We want the biaxial strain in its plane at which Bi2Sb4Te3Se6 (single layer) has an ionisation energy of 5.90 eV, with a tolerance of 0.01 eV. Each run is an HSE06@PBE calculation in GPAW 26.7.0. All structures had first been relaxed with PBE. The properties were then calculated with another method. Only the following settings can be used in a run: -2.4, -1.2, 0, +1.2 and +2.4 %.

The first run, at -1.2 %, gives 5.79 eV.

Too low. A single run does not say which way to change the setting, so the next run is at -2.4 %. It gives 5.73 eV.

The linear estimate from the last two runs is about +1.0 %. At +1.2 %, the nearest available setting, the result is 5.90 eV.

This is within the tolerance, so the search ends.

Here are all the runs from the steps above, in the order in which they were made.

| strain (%) | ionisation energy (eV) |
|---|---|
| -1.2 | 5.79 |
| -2.4 | 5.73 |
| 1.2 | 5.90 |